# Searching among crystals that contain strontium for a given effective hole mass

Our task is to find, among 12 crystals that contain strontium, a crystal whose effective hole mass is 0.691 mₑ, within 0.080 mₑ. Each candidate is calculated in turn with LDA, using GPAW 26.7.0. We did not relax the structures with the same method: that step had already been done with PBEsol.

Below is the band gap of each candidate, taken from earlier calculations.

| candidate | structure | band gap (eV) |
|---|---|---|
| Sr5As3H | P6_3/mcm | 0.567 |
| SrZrAl2O6 | I-42m | 2.801 |
| SrMgO4 | P2_1/c | 2.572 |
| Sr2MgZnF8 | P4/mmm | 4.204 |
| Sr2TiPbO6 | P4mm | 0.777 |
| SrGa2O4 | Cc | 2.948 |
| BaSrNiMoO6 | F-43m | 0.395 |
| SrSe | rock salt | 2.022 |
| SrClF | P4/nmm | 5.604 |
| SrMgF4 | P4/mmm | 5.536 |
| SrHF | half-Heusler | 4.215 |
| SrCaMg2O8 | P-1 | 2.887 |

For crystals that contain strontium, earlier results suggest that band gap and effective hole mass mostly rise together. A candidate with a larger band gap is therefore likely to have a larger effective hole mass, and we choose accordingly.

Our first candidate, Sr2TiPbO6, has an effective hole mass of 1.463 mₑ. Since we are above the target, we choose a crystal with a smaller band gap. BaSrNiMoO6, at 0.395 eV, gives 0.698 mₑ. The search is finished, since this crystal comes close enough to 0.691 mₑ. It took two runs.